# Solution: a crystal among point defects in crystals that contain zinc with a set substitution energy

Among 11 point defects in crystals that contain zinc, we look for one with a substitution energy within 0.200 eV of 0.863 eV. Calculations with r2SCAN+D3(BJ) in the unnamed plane-wave code are run for one candidate at a time.

Earlier calculations give the change in volume per atom of each candidate, as listed in the table below.

| candidate | crystal structure | defect | change in volume (%) |
|---|---|---|---|
| ZnCdSi2As4 | I-4 | Hg-doped, cell of 64 atoms | 0.704 |
| BaZn2P2 | I4/mmm | Se-doped, cell of 25 atoms | 1.014 |
| ZnAg2SiS4 | Pc | As-doped, cell of 32 atoms | 0.770 |
| Cu2ZnSnSe4 | I-4 | Li-doped, cell of 32 atoms | 0.566 |
| Zn4BeTe2Se3 | Imm2 | Li-doped, cell of 30 atoms | -0.372 |
| ZnGeAs2 | I-42d | Si-doped, cell of 40 atoms | -0.478 |
| ZrZnN2 | P3m1 | Ge-doped, cell of 36 atoms | 3.070 |
| ZnCu2SiS4 | Pmn2_1 | Ga-doped, cell of 32 atoms | 1.230 |
| Zn2TeSe | P2 | Br-doped, cell of 24 atoms | 2.467 |
| ZnSnAs2 | I-42d | Cd-doped, cell of 32 atoms | 1.466 |
| Zn2PN3 | Cmc2_1 | Se-doped, cell of 36 atoms | 4.674 |

The choice is guided by earlier results for point defects in crystals that contain zinc, in which a larger change in volume per atom mostly comes with a higher substitution energy.

The search starts with Li-doped Cu2ZnSnSe4, which gives -1.934 eV. The result is below the target. We therefore turn to a crystal with a larger change in volume per atom, namely Br-doped Zn2TeSe (2.467 %), and obtain 0.938 eV. Since this result lies within the tolerance, this crystal is the one sought.